### Finding the biaxial strain in its plane that gives GeSe (single layer) a chosen electron affinity

We seek the biaxial strain in its plane at which GeSe (single layer) has an electron affinity of 4.291 eV, within 0.009 eV. The calculations use r2SCAN+rVV10 in VASP. The geometry of each crystal was first relaxed with LDA. We can run the calculation at 0, +0.75, +1.5 and +2.25 %, and at no other setting.

We start at 0 %. The result is 4.228 eV. An extreme setting was tried first. The value there is too low. Only one direction is left open. Setting +0.75 % is run next. It yields 4.290 eV. That lies within the tolerance. The search took two runs.